Question: at which strain along [110] under uniaxial stress does the band gap of AlN (rock salt) reach 5.427 eV, within 0.006 eV? Answered with r2SCAN calculations in VASP. Calculations can be done at -3, -2, -1 and 0 % only.

The first run, at 0 %, gives 5.556 eV.

The first run used a setting at one end of the available range, and its value came out too high. Only settings on one side remain, so the next run uses -1 %. It gives 5.550 eV.

Still short of the target. Going further, to -3 %, gives 5.431 eV.

That is near enough to 5.427 eV, so the search ends after three runs.